## Finding the right share of Ge replaced by Si for a chosen volume per atom in Ge2Pb (P-6m2)

The aim is to find the share of Ge replaced by Si that gives Ge2Pb (P-6m2) a volume per atom of 27.415 Å³, within 0.200 Å³. This is worked out with a series of calculations using PET-OMat-S in UPET. Only 0, 12.5, 62.5, 75 and 100 % are available as settings for the runs.

A first calculation at 75 % yields 27.786 Å³.

It is too high so far, but one run alone cannot tell us which way to move. A second run at 100 % gives 26.939 Å³.

The target of 27.415 Å³ turns out to lie in a gap between two neighbouring settings, 75 % and 100 %. Neither result is within the tolerance, so no setting qualifies. The closer one is 75 %, with 27.786 Å³, and a straight-line estimate between them places the target at about 86 %.